### Setting the volume per atom of MgCdGe (half-Heusler) by adjusting the strain along [111] under uniaxial stress

At what strain along [111] under uniaxial stress does MgCdGe (half-Heusler) reach a volume per atom of 21.950 Å³, to within 0.010 Å³? Calculations with PBEsol in the unnamed code answer this. We can run calculations at 0, +0.75, +1.5 and +2.25 % and at no other settings.

The search begins with a run at 0 %, giving 21.718 Å³.

So far the result is too low, and we know that stretching a crystal usually gives it more volume. That points to +1.5 % as the next setting. It gives 21.860 Å³.

A straight line through the last two runs reaches the target at about +2.45 %. The nearest available setting is +2.25 %, which gives 21.953 Å³.

The result lies within the tolerance, which ends the search after three runs.